Search for Sc2AsPO8 (I-4m2): at what biaxial strain in the (001) plane is the band gap equal to 4.85 eV, within 0.01 eV? Each run is an r2SCAN calculation in VASP 6.6.1. Runs are available only at -1.5, -0.75, 0, +0.75 and +1.5 %.

The search starts at -1.5 %. The result is 4.97 eV. First run: extreme setting, value too high. Remaining settings lie on one side. Run at 0 % gives 4.89 eV.

By a straight line through the last two results, the target lies near +0.75 %. So the next run is at +0.75 %. It gives 4.85 eV. This meets the target of 4.85 eV. No further runs.